# Which pressure brings SrSe (rock salt) to the wanted density?

We look for the pressure at which the density of SrSe (rock salt) reaches 4.62 g/cm³, within 0.03 g/cm³, and answer this with PBE calculations in GPAW. At present the workflow accepts just the settings 0, 2, 4 and 6 GPa.

Our first run uses 0 GPa and returns 4.43 g/cm³. The result so far is too low. Since pressure raises the density, the search moves to 2 GPa, which gives 4.63 g/cm³. The result matches 4.62 g/cm³ within the tolerance, and the search stops after two runs. If we interpolate between the runs, exactly 4.62 g/cm³ falls at about 1.90 GPa.